We search 12 crystals of 5 elements for one whose effective electron mass equals 1.28 mₑ within 0.05 mₑ. Each candidate requires a calculation with PBEsol, carried out in VASP.

The following table gives the band gap of the candidates, as obtained in earlier calculations.

```
candidate       structure  band gap (eV)
KLaTaBiO6            P4mm          1.507
ZrHfTiSnO8             P2          3.221
Na8Tl2Br2Cl3F5         Pm          1.486
Na6AsPSe4S4            P1          0.979
K2La2SiC3O12           Pm          3.290
Tl2SnPbIBr5          Pmmm          0.457
YMgGaSnN4              Pm          0.798
BaCaZrHfO6          F-43m          3.385
MgZnCdHgS4             P3          1.046
Y2ScAlInN5           Imm2          0.761
Mg3Zn6Cd3Se11S       P31m          0.902
La2Sc8AlInN12        C2/m          0.542
```

Among crystals of 5 elements, a larger band gap has mostly been found together with a larger effective electron mass in earlier results. The search makes use of this.

For Na6AsPSe4S4, taken first, the result is 0.49 mₑ. Since the value lies below the target, Na8Tl2Br2Cl3F5 follows, with its larger band gap of 1.486 eV. It yields 1.27 mₑ. Since this is within the tolerance, this crystal is the one that was looked for.